Calculations with PBE, run in CP2K, are used here to find the strain along [010] under uniaxial stress that brings the volume per atom of HfNbSi2Ge2 (C2) to 16.515 Å³ within 0.010 Å³. The calculations can only be run at a fixed set of settings: -1, -0.5, 0, +0.5 and +1 %.

At +0.5 %, the starting point, the result is 16.448 Å³. It is well established that stretching a crystal usually gives it more volume. Given that the current value is too low, +1 % is the natural next choice, and it yields 16.512 Å³. That meets the target within the tolerance, so no further runs are needed.